## Finding the biaxial strain in its plane at which Ta2NiSe5 (single layer) attains a chosen mean nearest-neighbour distance

At what biaxial strain in its plane does Ta2NiSe5 (single layer) reach a mean nearest-neighbour distance of 2.499 Å, within 0.001 Å? I addressed this with a series of MACE-MPA-0 calculations in MACE. Calculations can be carried out only at the following settings: 0, +1.5, +3 and +4.5 %.

I began at +1.5 % and obtained 2.494 Å. The value obtained so far was too low. Since stretching a crystal usually moves its atoms apart, I chose +3 % as the next setting, which gave 2.499 Å. With this value inside the tolerance, I stopped the search after two runs in total.